### Tuning the lattice parameter a of HfN (rock salt) by share of N replaced by C

HfN (rock salt): vary share of N replaced by C until the lattice parameter a is 4.629 Å (tolerance 0.006 Å). Calculated with PBE using CP2K. Runs are available only at 0, 25, 50, 75 and 100 %.

Start at 75 %. Result: 4.611 Å. Too low. One run does not show the direction, so a second run at 100 %: 4.639 Å. No setting meets the tolerance. 75 % and 100 % are neighbouring settings and the target of 4.629 Å lies between their results, but neither is close enough. Closest: 100 %, at 4.639 Å. Linear interpolation between the two reaches the target at about 91 %.